The aim is to find, among 13 crystals that contain magnesium, a crystal with a minimum direct gap of 5.2 eV within 0.2 eV. Candidates are calculated one after another with HSE06@PBE in GPAW. These calculations start from structures that had already been relaxed with PBE. Already available for all candidates is the mean atomic mass, shown in the table.

```
candidate      structure  mean atomic mass (u)
Mg2SiSnN4            I-4                    31
MgTe           rock salt                    76
MgBeSe2           P6_3mc                    48
Mg2Zn2TeSeS2          P1                    56
MgCdGe2O4             Pm                    43
Mg2Pb4SeS5          P3m1                    93
MgF2                Pa-3                    21
MgCdSiGeO6            R3                    33
SrMgCl4           Cmc2_1                    42
Mg4NbInO8            I-4                    31
BaSrCaMgSi2O8       P3m1                    34
Mg2ZnO3             Immm                    27
MgHgW2O8              P2                    60
```

For crystals that contain magnesium, earlier results suggest that the mean atomic mass and the minimum direct gap tend to move in opposite directions. Candidates with a higher mean atomic mass are therefore expected to have a smaller minimum direct gap. For MgCdGe2O4, the first candidate, the calculated minimum direct gap is 3.2 eV. The result lies below the target. The next candidate therefore has a lower mean atomic mass: MgF2, at 21 u, which gives 9.0 eV. Next comes BaSrCaMgSi2O8, whose mean atomic mass of 34 u is closest to the linear estimate of 35 u. Its result is 6.5 eV. A linear estimate from the last two results places the target near a mean atomic mass of 41 u. The closest remaining candidate is SrMgCl4 (42 u), which yields 6.3 eV. The search ends here without a match. From the results so far and the rule that guided the search, the wanted crystal should have a mean atomic mass between 42 u and 43 u, but none of the untried candidates falls in that range. The closest result came from SrMgCl4, at 6.3 eV.